At which pressure does SrS (rock salt) have a melting point of 2909.85 K? A deviation of up to 40.00 K is accepted. The search uses r2SCAN calculations run in VASP. Melting points come from a machine-learned potential, with a correction to r2SCAN. No runs can be made at settings other than 0, 1.5, 3 and 6 GPa.

The first setting is 6 GPa. It yields 3374.35 K. The first run used a setting at one end of the range. Its result was too high. Only settings on one side now remain. The next run uses 3 GPa. It gives 3161.28 K. A linear estimate from the last two runs gives about −0.5 GPa. The closest setting available is 0 GPa. The run there gives 2632.16 K. A straight line through the last two runs reaches the target at about 1.6 GPa. The nearest available setting is 1.5 GPa. It gives 2922.08 K. The condition is fulfilled. No further runs are needed.